How strain along [110] under uniaxial stress controls the transverse strain of In2Au (antifluorite)

At what strain along [110] under uniaxial stress does the transverse strain of In2Au (antifluorite) reach -0.5 %, within 0.1 %? Calculations with PBEsol in Quantum ESPRESSO 7.5 answer this. The choice of settings is fixed. Calculations can be done at -2, -1, +1 and +2 %, and at no other values.

At +1 %, the first run gives -0.3 %. Here the result is too high. It is known that a crystal that is stretched in one direction usually shrinks across it. Following this, we try +2 %. It yields -0.6 %. The result matches -0.5 % within the tolerance. We stop here.